For Ni4Si3Ge (P2_1), the question is which pressure yields a lattice parameter c of 6.647 Å within 0.004 Å. Calculations with r2SCAN, carried out in VASP 6.6.1, provide the answer. No settings other than 0, 2, 4, 6 and 8 GPa were considered in the runs.

The search opens with a run at 0 GPa, which gives 6.668 Å.
The current value is too high, and the physics offers a clear guide here: pressure usually shortens the lattice parameters. Following this, the search turns to 2 GPa, where the value is 6.644 Å.
That result is close enough to the target, so no further runs are needed. In total the search took two runs.